### Finding the pressure that gives CaCdCo4O8 (F-43m) a target band gap

This search looks for the pressure at which CaCdCo4O8 (F-43m) reaches a band gap of 1.939 eV, within 0.007 eV. I ran the calculations with SCAN in VASP. Before these calculations, I relaxed all structures with PBE. My runs are restricted to a fixed set of settings, namely 0, 5, 10 and 20 GPa.

I began with a run at 5 GPa, which gave 1.906 eV.

With the value too low and only one run done, I chose 20 GPa as a probe. It gave 2.002 eV.

A straight line through the last two runs reaches the target at about 10.2 GPa. The nearest available setting is 10 GPa, which gave 1.941 eV.

The result lies within the tolerance of the target, so no further runs are needed.

All of the runs above are summarized in the following table, in chronological order.

| pressure (GPa) | band gap (eV) |
|---|---|
| 5 | 1.906 |
| 20 | 2.002 |
| 10 | 1.941 |